# Log: band gap of SiO2 (P3_121) as a function of share of Si replaced by Ti

I am searching for the share of Si replaced by Ti that brings the band gap of SiO2 (P3_121) to 3.485 eV, within 0.050 eV. Each run is a PBEsol calculation in VASP. Runs are possible at 0, 33.3, 66.7 and 100 % and at no other setting.

First setting tried: 33.3 %. Result: 4.265 eV. The value is above the target. To find out which way to move, I ran 66.7 %, which gives 3.635 eV. Still short of the target after a step the right way. I tried 100 %, further on: 3.390 eV. I have to stop without a match. The target of 3.485 eV falls between the results for 66.7 % and 100 %, and no setting lies between those two. Neither result is close enough. 100 % comes nearest, at 3.390 eV. Interpolating linearly, the target would be reached at about 87 %.